Which of 9 crystals that contain phosphorus has a band gap of 0.7 eV, within 0.1 eV? We calculate the band gap one candidate at a time with revPBE in GPAW 26.7.0. The crystal structures were relaxed beforehand with PBE.

Below, each candidate is listed with its mean atomic mass, which we already know.

\begin{tabular}{lr}
\hline
candidate & mean atomic mass (u) \\
\hline
CoPtW2P2 (Pmn2\_1) & 113.9 \\
AlGaInP3 (Cm) & 50.7 \\
BaSrMg4P4 (P-3m1) & 44.6 \\
CaCdPCl (P-6m2) & 54.7 \\
Au4SnPbP4 (Amm2) & 123.8 \\
GaIn2P3 (Imm2) & 65.4 \\
AlGa4P5 (Imm2) & 46.1 \\
Ga3InAs3P (Pmm2) & 72.5 \\
NbP (I4\_1md) & 61.9 \\
\hline
\end{tabular}

In earlier results for crystals that contain phosphorus, mean atomic mass and band gap mostly move in opposite directions: a higher mean atomic mass tends to mean a smaller band gap. Our first calculation is for AlGa4P5, and it gives a band gap of 1.7 eV. Since the result is above the target, we pick a crystal with a higher mean atomic mass, namely Ga3InAs3P (72.5 u). It gives 0.3 eV. Drawing a straight line through the two latest results suggests a mean atomic mass of about 65.0 u. The closest remaining candidate is GaIn2P3 (65.4 u), which gives 0.8 eV. That matches the target of 0.7 eV, so this is the crystal we were looking for, found after three runs.